The density of CdHgS2 (P3m1) depends on the biaxial strain in the (10-10) plane. Which biaxial strain in the (10-10) plane gives 5.969 g/cm³, within 0.010 g/cm³? PBE calculations in GPAW 26.7.0 are used to find out. Runs are available only at -3.6, -2.4, -1.2 and 0 %.

Run 1 at 0 % gives 5.907 g/cm³. The value is too low, and stretching a crystal usually lowers its density. So -1.2 % comes next. It gives 5.975 g/cm³. This meets the target of 5.969 g/cm³. No further runs.